Finding the wanted band gap among crystals of space group C2/m

Which of 11 crystals of space group C2/m has a band gap of 5.2 eV, to within 0.2 eV? I answer it with HSE06@PBE in GPAW, one candidate after another. Before these calculations, PBEsol serves to relax the crystal structures.

For each candidate, the mean atomic mass is already known. The table gives it.

```
candidate    mean atomic mass (u)
K2BaSnO4                     49.8
Zr2N2O                       45.3
Ba2GeSnF12                   43.4
TaAlN2O                      50.4
LiNbO3                       29.6
ZrSi2GeO8                    29.0
Si3Ge2SnN8                   32.9
Li2CO3                       12.3
Y2Al4GaInN8                  36.4
AlInSe3                      75.7
Hg6Si2O7                     91.4
```

The choice follows a trend from earlier results for crystals of space group C2/m: a higher mean atomic mass mostly comes with a smaller band gap.

For TaAlN2O, the first candidate, the band gap comes out at 2.7 eV. Too low, so I move to a lower mean atomic mass. ZrSi2GeO8 has 29.0 u and comes out at 5.2 eV. This meets the target 5.2 eV within the tolerance, and the search ends with this crystal.